The shortest interatomic distance across crystals that contain tellurium and the search for a target value

Which of 8 crystals that contain tellurium reaches a shortest interatomic distance of 2.708 Å within 0.020 Å? We answer this by calculating each candidate in turn with LDA in the unnamed code.

The following table lists the mean atomic mass, known beforehand for every candidate.

```
candidate     structure  mean atomic mass (u)
SnTe          rock salt                 123.2
BeTe        zinc blende                  68.3
PbTe          rock salt                 167.4
AgInTe2    chalcopyrite                 119.5
MgTe           wurtzite                  76.0
HgTe        zinc blende                 164.1
MgTe        zinc blende                  76.0
CdTe        zinc blende                 120.0
```

The choice follows a trend in earlier results for crystals that contain tellurium: a higher mean atomic mass usually comes with a larger shortest interatomic distance.

The search starts with BeTe and yields 2.405 Å. Since the value lies below the target, we choose a higher mean atomic mass and calculate AgInTe2 (119.5 u), which gives 2.709 Å. With this result the search finds its crystal and stops after two runs.